Using PBE+D3(BJ) in VASP, we look for the pressure at which SnO (Cmc2_1) has a band gap of 0.95 eV, give or take 0.02 eV. We can only run the calculation at 0, 1.5, 3 and 6 GPa.

The first run, at 6 GPa, gives 0.82 eV. A first run at the outermost setting gave a value that was too low. The only way to go from there is toward the other end, so we tried 1.5 GPa next and got 1.04 eV. The linear estimate from the last two runs is about 3.3 GPa. The nearest setting we can use is 3 GPa, and it gives 0.94 eV. The run at 3 GPa gives 0.94 eV, which meets the target. The search took three runs.